We look for a crystal among 15 crystals that contain rhodium whose density is 14.5 g/cm³, to within 0.3 g/cm³. Each candidate is calculated separately with SevenNet-l3i5, using SevenNet. For every candidate, the mean atomic mass is known beforehand. It is given in the following table.

```
candidate      structure  mean atomic mass (u)
MgZnRh4O8          F-43m                 44.95
Al8CoRh2IrRu4       Cmmm                 67.32
PtRhRu2           I4/mmm                125.03
Al4CuRh           P4/mmm                 45.73
AlRh           CsCl type                 64.95
FeRh           CsCl type                 79.38
Al4CoNi2Rh          Pmmm                 48.39
CuRhO2              R-3m                 49.61
TaCo2Rh           P4/mmm                100.43
Co2Rh              P-3m1                 73.59
Al2CoRh           P4/mmm                 53.95
NbRh                Pmma                 97.91
ScRh3C             Pm-3m                 73.14
YRh3B              Pm-3m                 81.69
Li2GaRh            F-43m                 46.63
```

For crystals that contain rhodium, earlier results indicate that the density is mostly higher when the mean atomic mass is higher. The next candidate is chosen with this in mind.

We begin with MgZnRh4O8. Result: 6.5 g/cm³.

That is too low, so a crystal with a higher mean atomic mass is next: PtRhRu2, with a mean atomic mass of 125.03 u. It gives 14.4 g/cm³.

Hence this crystal is the one we set out to find, and the search ends.